This search targets a formation energy of -1.863 eV/atom, within 0.100 eV/atom, among 13 crystals that contain magnesium. Each candidate is calculated separately with SevenNet-l3i5+D3(BJ) in SevenNet 0.13.0. The table lists the mean nearest-neighbour distance for every candidate, taken from previous calculations.

<table>
<tr><th>candidate</th><th>structure</th><th>mean nearest-neighbour distance (Å)</th></tr>
<tr><td>MgGaInO4</td><td>R3m</td><td>1.9959</td></tr>
<tr><td>Mg3Zn2CdTe6</td><td>Cm</td><td>2.7164</td></tr>
<tr><td>Mg2AsI</td><td>R3m</td><td>2.5691</td></tr>
<tr><td>Mg2HfTiO6</td><td>R3</td><td>1.9714</td></tr>
<tr><td>Mg2In2O5</td><td>C2/m</td><td>2.0820</td></tr>
<tr><td>Mg3Bi2S2Cl8</td><td>C2/m</td><td>2.6018</td></tr>
<tr><td>MgZnO2</td><td>R-3m</td><td>2.1169</td></tr>
<tr><td>LaYMgO4</td><td>Aem2</td><td>2.1000</td></tr>
<tr><td>LaMgScO4</td><td>Aem2</td><td>2.0242</td></tr>
<tr><td>MgZnSe2</td><td>R3m</td><td>2.4787</td></tr>
<tr><td>MgTi2O5</td><td>Cmcm</td><td>1.8936</td></tr>
<tr><td>MgZn4CdO6</td><td>Cm</td><td>1.9967</td></tr>
<tr><td>Mg3CdO4</td><td>P-43m</td><td>2.0176</td></tr>
</table>

For crystals that contain magnesium, a higher formation energy has mostly been found together with a larger mean nearest-neighbour distance, and the selection relies on this.

We start with LaYMgO4, which gives -3.262 eV/atom.

This is too low, so a crystal with a larger mean nearest-neighbour distance follows: MgZnSe2, with 2.4787 Å. It gives -0.929 eV/atom.

To lower the result, the search moves to a smaller mean nearest-neighbour distance with MgZnO2 (2.1169 Å), which gives -2.100 eV/atom.

Within the candidate set, the search yields no hit. The expected mean nearest-neighbour distance of the wanted crystal, inferred from the results and the guiding rule, lies between 2.1169 Å and 2.4787 Å. No untried candidate falls in this range. The closest computed value is -2.100 eV/atom, for MgZnO2.